Target: band gap of PtSnSe4 (single layer) equal to 0.815 eV within 0.010 eV, varying biaxial strain in its plane. Method LDA, code VASP 6.6.1. The input structures are PBEsol-relaxed. There are no runs outside -2, -1, 0, +1 and +2 %, so intermediate settings cannot be checked.

The initial calculation at 0 % gives 0.748 eV. Below the target, and one run cannot tell which way to move. At +2 %: 0.863 eV. The last two runs, joined by a straight line, reach the target at roughly +1.2 %. At +1 %, the nearest possible setting, the result is 0.811 eV. That is within the tolerance of the target, so the search stops here after three runs.

Each run mentioned above is listed below, in the order it was performed.

```
strain (%)  band gap (eV)
0                   0.748
2                   0.863
1                   0.811
```